## Finding the share of In replaced by Al that gives GaInP2 (Cm) a target mean nearest-neighbour distance

This section searches for the share of In replaced by Al at which GaInP2 (Cm) has a mean nearest-neighbour distance of 2.369 Å, within 0.002 Å. The runs use PBEsol in Quantum ESPRESSO. At present, the runs are limited to 0, 33.3, 66.7 and 100 %.

The first run, at 33.3 %, gives 2.380 Å. Too high so far. A single point cannot tell which way the value moves, so another run is made at 100 %, giving 2.360 Å. The last two runs, joined by a straight line, point to about 70 %. The nearest setting available is 66.7 %, and it gives 2.368 Å. This is within the tolerance, so the search ends here.